For Ca2AsCl (P3m1), the biaxial strain in the (0001) plane giving a density of 2.77 g/cm³ (within 0.01 g/cm³) is determined by PBEsol calculations in VASP 6.6.1. Runs can be made at -1.5, 0, +1.5 and +3 % and at no other settings.

The run at +3 % comes first and gives 2.62 g/cm³. As the value is too low and stretching a crystal usually lowers its density, the next run uses +1.5 %. The result is 2.67 g/cm³. A straight line through the last two runs reaches the target at about -1.5 %. The nearest available setting, -1.5 %, gives 2.77 g/cm³. With the target of 2.77 g/cm³ met within tolerance, no further run is needed. The search took three runs.